We want the ionisation energy of GaAs (zinc blende) at 5.223 eV, within 0.020 eV, and need the thickness of a film with (110) faces that gets us there. Method: PBE, program: VASP 6.6.1. The available settings are limited to 4.1, 10.2, 16.3 and 22.4 Å, and the answer must be sought among these.

We started at 16.3 Å and got 4.885 eV.

Too low so far. To see which direction helps, a second run at 22.4 Å: 4.873 eV.

That went the wrong direction. Next is 4.1 Å on the other side, which gives 5.222 eV.

Close enough to 5.223 eV, so we're done.